The search ran over 13 crystals that contain gallium, looking for a bulk modulus of 196.57 GPa within 5.00 GPa. Candidates were calculated one after another with r2SCAN in the unnamed code.

The table below gave the formation energy for every candidate, taken from earlier calculations.

```
candidate             structure  formation energy (eV/atom)
ScGaO3                     R-3c                     −2.8362
Sc2AlGaO6                    R3                     −3.2028
GaAu5P                   P4/mmm                      0.1022
Al2GaIn3N6                 C2/m                     −0.3490
AlGaO3         cubic perovskite                     −1.6882
GaIn2BiO6                    R3                     −1.6672
AlGaInP3                     Cm                     −0.5238
Ga2GeO5                    C2/c                     −1.9409
GaIn3SbP3                   R3m                     −0.3041
GaInP2                       Cm                     −0.2833
Ga2CuAgTe2Se2                C2                     −0.4228
HfZn3Ga3                   R-3m                     −0.1926
GdGaO3                      R3c                     −2.9002
```

Among crystals that contain gallium, earlier results showed a higher formation energy mostly going with a lower bulk modulus, and that guided which candidate we picked.

We started with GdGaO3, which gave 153.81 GPa. It was too low, so we went for a crystal with a lower formation energy. That was Sc2AlGaO6, at −3.2028 eV/atom, and it came out at 195.85 GPa. So this crystal was the one, and the search ended.